**Finding the biaxial strain in the (11-20) plane that gives MoS2 (P6_3/mmc) a wanted minimum direct gap**

At which biaxial strain in the (11-20) plane does MoS2 (P6_3/mmc) have a minimum direct gap of 1.658 eV, within 0.005 eV? To find out, we run LDA (VWN) calculations in FLEUR at several settings. Before these calculations, the structures were relaxed with PBE+D3(BJ), which is not the method used for the values themselves. Calculations are available only at -1, 0, +1 and +2 %, so the answer has to be chosen from among these settings.

At 0 %, the first run gives a value of 1.698 eV.

This is too high, and with a single run it is not clear which way to go, so a second run is made at +2 %. It gives 1.642 eV.

Taking the last two runs as points on a straight line puts the target at roughly +1.4 %. Running at +1 %, as near to that as the settings allow, gives 1.669 eV.

No available setting meets the tolerance. The settings +1 % and +2 % are neighbours and their results bracket 1.658 eV, but both miss it by too much. The best we can offer is +1 %, which gives 1.669 eV, while linear interpolation between the two places the target at roughly +1.4 %.